Search among crystals of three elements for a crystal with a given density

To find a density of 4.20 g/cm³ within 0.30 g/cm³ among 13 crystals of three elements, candidates are calculated one at a time with PBEsol in VASP. Each candidate's mean atomic mass, already known, is listed in the table.

| candidate | structure | mean atomic mass (u) |
|---|---|---|
| TiV2Si6 | C222 | 35.36 |
| Cd4TeSe3 | R-3m | 101.77 |
| HgPb4Se5 | I4/mmm | 142.42 |
| YScTe2 | R-3m | 97.27 |
| CoCu6Pt | P4/mmm | 79.41 |
| TiSnS4 | Imma | 49.14 |
| EuAl2Si2 | P-3m1 | 52.42 |
| Hf2NbC3 | I4/mmm | 80.99 |
| CuAgGe2 | P-3m1 | 79.17 |
| ZnWO4 | F-43m | 52.20 |
| ZrV3C4 | Pm-3m | 36.51 |
| Cd2AgSn | F-43m | 112.85 |
| Ca4CCl4 | I4/mmm | 34.90 |

For crystals of three elements, earlier results indicate that the density is mostly higher where the mean atomic mass is higher. This guides the choice. We start with HgPb4Se5, whose density comes out as 8.62 g/cm³. Since the result is too high, we turn to a lower mean atomic mass and take YScTe2 (97.27 u). It gives 6.15 g/cm³. A linear estimate from the last two results places the target at a mean atomic mass of about 61.63 u. The closest remaining candidate is EuAl2Si2, at 52.42 u, which gives 4.23 g/cm³. This is the crystal sought, and the search ends.